# Finding the pressure that gives LuYN2 (P-3m1) a chosen mean nearest-neighbour distance

This section describes a search for the pressure that brings the mean nearest-neighbour distance of LuYN2 (P-3m1) to 2.345 Å, within a tolerance of 0.003 Å. All runs used optB88-vdW in VASP 6.6.1. Runs could be performed only at 0, 4, 8, 12 and 16 GPa.

The first run, at 0 GPa, gives 2.408 Å. At this point the value is too high. It is known that pressure usually brings the atoms closer together. Following this, we chose 4 GPa, which gives 2.391 Å. A straight line through the last two runs reaches the target at about 14.8 GPa. The nearest available setting is 16 GPa, which gives 2.345 Å. This value is close enough to the target of 2.345 Å, and no further runs are needed.